Question: at what biaxial strain in the (001) plane does the mean nearest-neighbour distance of Si2GeO6 (C2) reach 1.6129 Å, within 0.0004 Å? I answered this with rigid-ion Morse calculations in LAMMPS. Only -2, -1, 0, +1 and +2 % can be run, and nothing in between.

A first run at −1 % yields 1.6079 Å.
The value so far is too low. Since stretching a crystal usually moves its atoms apart, the next setting to try is 0 %, which gives 1.6098 Å.
Fitting a line through the last two results puts the target near +1.6 %. I ran the nearest setting, +2 %: 1.6141 Å.
The last two runs, joined by a straight line, reach the target at roughly +1.4 %. At +1 %, the nearest possible setting, the result is 1.6119 Å.
The target of 1.6129 Å falls between the results for +1 % and +2 %, which are adjacent settings, and both miss it by more than the tolerance. Best available: +1 %, giving 1.6119 Å. A straight line between the two reaches the target near +1.5 %.